Calculations with PBEsol in VASP are used to find the share of Ge replaced by Si at which the volume per atom of ZrAgGe2 (P4/nmm) comes to 16.955 Å³, within 0.050 Å³. The available runs cover 0, 37.5, 62.5, 75 and 100 % and nothing in between.

The search opens at 37.5 %, where the result is 17.200 Å³.

The result lies above the target, and one run cannot tell whether to raise or lower the setting. A second run at 62.5 % probes this and gives 16.947 Å³. This lies close enough to the target to end the search.